Among 13 point defects in crystals that contain tellurium, the aim is a defect formation energy of 1.7 eV within 0.1 eV. Candidates are calculated one after another with r2SCAN in VASP.

The table below lists the outward shift of the neighbours of each candidate, taken from earlier calculations.

| candidate | crystal structure | defect | mean outward shift of neighbours (Å) |
|---|---|---|---|
| HgPb3Te3Se | Amm2 | Te vacancy (next to 2 Hg and 4 Pb), cell of 31 atoms | 0.29 |
| As2Te3 | – | Te-on-As antisite, sheet, cell of 30 atoms | 0.17 |
| SrZrTeO6 | P312 | O vacancy, cell of 26 atoms | 0.07 |
| HgPbTeS | R3m | Pb-on-Hg antisite, cell of 32 atoms | 0.12 |
| Zn4Te2SeS | P-42m | Se vacancy, cell of 31 atoms | 0.00 |
| HgCdTe2 | P3m1 | Cd vacancy, cell of 35 atoms | -0.25 |
| Zn2TeS | R3m | Zn-on-Te antisite, cell of 28 atoms | -0.18 |
| SbTeCl | – | Te-on-Cl antisite, sheet, cell of 36 atoms | -0.01 |
| Cd5Te2SeS2 | R3m | Te vacancy (site 1 of 2), cell of 29 atoms | -0.41 |
| PbBi2Te4 | – | Bi-on-Pb antisite, sheet, cell of 28 atoms | -0.05 |
| Li3TlTe3 | Pm-3m | Te vacancy, cell of 27 atoms | 0.21 |
| MgHgTeSe | R3m | Mg vacancy, cell of 27 atoms | -0.02 |
| AgInTe2 | R-3m | Te-on-In antisite, cell of 28 atoms | 0.04 |

In earlier results for point defects in crystals that contain tellurium, those with a larger outward shift of the neighbours were mostly the ones with a lower defect formation energy. This is used to pick the next candidate.

The first candidate is the Mg vacancy in MgHgTeSe, with a defect formation energy of 3.8 eV.

Too high. Moving to a larger outward shift of the neighbours, the next choice is the Te vacancy in HgPb3Te3Se (0.29 Å), which yields 1.7 eV.

With this crystal found, the search is complete after two runs.